Search among crystals of space group P6_3mc for a wanted elastic constant C44

Here the question is which of 12 crystals of space group P6_3mc reaches an elastic constant C44 of 45.1 GPa within 0.8 GPa, answered by calculating one candidate at a time with PBE+D3(BJ) in the unnamed plane-wave code.

Listed below is the formation energy for each candidate, as known from earlier calculations.

| candidate | formation energy (eV/atom) |
|---|---|
| HfTeS | -1.087 |
| TiTeS | -0.966 |
| ReSeS | -0.264 |
| WTeS | -0.463 |
| GaInSe2 | -0.493 |
| MoTeS | -0.599 |
| GaSe | -0.560 |
| MoPI | -0.147 |
| GaInS2 | -0.634 |
| GaS | -0.736 |
| GaTe | -0.307 |
| GaInTe2 | -0.268 |

Since, for crystals of space group P6_3mc, a higher formation energy has mostly been found together with a higher elastic constant C44, this trend served as a guide for the choice.

The first candidate is GaInS2, with a calculated elastic constant C44 of 9.7 GPa. Since the value falls short, a candidate with a higher formation energy comes next. That is MoPI (-0.147 eV/atom), which gives 44.8 GPa. Because this result lies within the tolerance, this crystal is the one sought, identified after two runs.